Control of the band gap of CsRbH2 (P4/mmm) through the biaxial strain in the (110) plane

At which biaxial strain in the (110) plane does the band gap of CsRbH2 (P4/mmm) come to 2.424 eV, within 0.010 eV? We answered this with PBEsol calculations in Quantum ESPRESSO 7.5. Only -2.4, -1.2, 0, +1.2 and +2.4 % are available as settings for the runs.

A first calculation at 0 % yields 2.372 eV. The value falls short of the target. A second run at +2.4 % gives 2.271 eV. The linear estimate is −1.2 %. The nearest setting we can use is −1.2 %. It gives 2.420 eV. The search stops here, since the result matches 2.424 eV within the tolerance.